Here the task is to pick, out of 10 crystals that contain platinum, one whose density of states near the Fermi level is 0.451 states/eV per atom, within 0.030 states/eV per atom. Each candidate is run separately with r2SCAN in GPAW. The mean atomic mass is already known for every candidate, as listed below.

| candidate | structure | mean atomic mass (u) |
|---|---|---|
| NiPtSi | half-Heusler | 93.95 |
| Al4NiPt2Ru | Cmmm | 82.23 |
| LuPt2Si2 | I4/mmm | 124.26 |
| LiPt7 | Fm-3m | 171.56 |
| VPt | Pmma | 123.01 |
| AlCu2Pt | Heusler | 87.29 |
| MnPtO2 | R-3m | 70.50 |
| GaPt | CsCl type | 132.40 |
| Hf2VPtSi4 | Pm | 89.42 |
| FePt3 | Cu3Au type | 160.27 |

Among crystals that contain platinum, a higher mean atomic mass mostly goes with a higher density of states near the Fermi level, at least in earlier results. That is a useful guide here.

First up is VPt, which gives 0.978 states/eV per atom. Since the result is above the target, I picked MnPtO2, with a lower mean atomic mass of 70.50 u, and got 0.447 states/eV per atom. Close enough: this is the crystal that was wanted.